Biaxial strain in the (100) plane as a handle on the mean nearest-neighbour distance of VW4Si10 (I4/mmm)

The question is at which biaxial strain in the (100) plane the mean nearest-neighbour distance of VW4Si10 (I4/mmm) reaches 2.5828 Å, within 0.0030 Å. I answered it with PET-OMAD-S calculations in UPET 0.3.1. For reference, the setup only allows runs at -1, 0, +1 and +2 %.

The first setting tried is 0 %, which gives 2.5645 Å. The current value is too low, and stretching a crystal usually moves its atoms apart. That makes +1 % the sensible next step. It gave 2.5815 Å. This one is inside the tolerance, which ends the search.